**Search over biaxial strain in the (100) plane for a chosen mean nearest-neighbour distance of NaVO2 (C2/m)**

Target: a mean nearest-neighbour distance of 2.093 Å for NaVO2 (C2/m), within 0.001 Å. Calculations with PBEsol in VASP search over biaxial strain in the (100) plane. Available settings for runs: 0, +0.8, +1.6 and +2.4 %, and none in between.

The first run, at 0 %, gives 2.087 Å. The value so far is too low. Since stretching a crystal usually moves its atoms apart, the next run uses +0.8 %, which gives 2.093 Å. That meets the target of 2.093 Å within tolerance. The search stops here, after two runs.